Using VASP at the PBE level, I search for the pressure that brings the mean nearest-neighbour distance of MgGe2PbN4 (Cm) to 1.9272 Å, with a tolerance of 0.0020 Å. Only the settings 0, 2, 4 and 8 GPa could be computed, so the answer has to be chosen from among them.

At 2 GPa, the first calculation yields 1.9356 Å.

At this point my result was too high. It is known that pressure usually brings the atoms closer together, so the next setting I chose was 4 GPa, and it yielded 1.9276 Å.

This matches the target of 1.9272 Å within the tolerance, so I stopped the search after two runs.